# Search over strain along [001] under uniaxial stress for a target density in SnO (Pmn2_1)

At which strain along [001] under uniaxial stress does the density of SnO (Pmn2_1) come to 5.972 g/cm³, within 0.006 g/cm³? We answer this with calculations using PBE+D3(BJ) in VASP 6.6.1. Runs are possible only at -2, -1, 0, +1 and +2 %, and the search therefore stays within this set.

At 0 %, the first calculation yields 6.031 g/cm³. The current value is too high. Since stretching a crystal usually lowers its density, the search moves to +2 %, which gives 5.960 g/cm³.

Since the results at 0 % and +2 % bracket the target, we choose +1 %, which lies in between, and obtain 5.991 g/cm³. The target of 5.972 g/cm³ lies between the results for the neighbouring settings +1 % and +2 %, but neither result falls within the tolerance. The closest is +2 % with 5.960 g/cm³. A straight line between the two results reaches the target at about +1.6 %.

The table below lists all runs described above, in the order in which we make them.

| strain (%) | density (g/cm³) |
|---|---|
| 0 | 6.031 |
| 2 | 5.960 |
| 1 | 5.991 |